Search over strain along [001] under uniaxial stress for a wanted volume per atom of ZrGeTe (P4/nmm)

At which strain along [001] under uniaxial stress does the volume per atom of ZrGeTe (P4/nmm) reach 20.84 Å³ within 0.02 Å³? Determined by calculations with LDA in CP2K. Calculations can be run at -2.4, -1.2, 0, +1.2 and +2.4 % and at no other settings.

At −2.4 %: 20.51 Å³. Current value: too low. Because stretching a crystal usually gives it more volume, the search moves to −1.2 % and obtains 20.65 Å³.

A straight line through the last two runs reaches the target at about +0.4 %. The nearest available setting, 0 %, gives 20.77 Å³. The last two runs, joined by a straight line, put the target near +0.7 %. At +1.2 %, the closest setting available: 20.84 Å³. That matches 20.84 Å³ within tolerance, and the search stops here, after four runs.